# Finding the strain along [010] under uniaxial stress that gives Si3Ge5Sn2 (Imm2) a desired minimum direct gap

At which strain along [010] under uniaxial stress does the minimum direct gap of Si3Ge5Sn2 (Imm2) come to 0.597 eV, within a tolerance of 0.004 eV? To answer this, a series of r2SCAN calculations was run in VASP. Calculations are available only at -1.5, 0, +1.5 and +3 %, so the answer can be given only in terms of these settings.

The search begins at +1.5 %, where the calculation yields 0.532 eV. The result falls short of the target, and because one run gives no indication of direction, a second run at 0 % is needed. It returns 0.590 eV. This is closer to the target but still short of it, and the search therefore continues in the same direction at -1.5 %, which yields 0.599 eV. This lies within the tolerance of the target, and the search therefore ends here.